The question addressed here is what strain along [001] under uniaxial stress gives Ca2TiSiO6 (Fm-3m) a volume per atom of 10.47 Å³, to within 0.01 Å³. Each step is a calculation with PET-OMat-S, carried out in UPET. The available settings are limited to -1.2, 0, +1.2 and +2.4 %.

The first run, at 0 %, gives 10.49 Å³.

It is known that stretching a crystal usually gives it more volume. As the value at this point was too high, −1.2 % was chosen next and returned 10.43 Å³.

The search ends without a match. The target of 10.47 Å³ lies between the results for −1.2 % and 0 %, which are neighbours among the available settings, yet both are outside the tolerance. 0 % comes closest with 10.49 Å³. Interpolating linearly gives roughly −0.4 %.